Calculations with rev-vdW-DF2 in VASP 6.6.1 are used to find at which pressure the band gap of AsI3 (R-3) equals 1.87 eV, within 0.01 eV. Calculations are available only at 0, 0.5, 1 and 1.5 GPa.

At 1.5 GPa, the first calculation gives 1.80 eV. At the first setting, which lies at the edge of the range, the value was too low. The search continues on the only side left, with 1 GPa, and the result is 1.83 eV. A straight line through the last two runs reaches the target at about 0.33 GPa. The nearest available setting is 0.5 GPa, which gives 1.88 eV. That is close enough to the target of 1.87 eV, and the search stops here.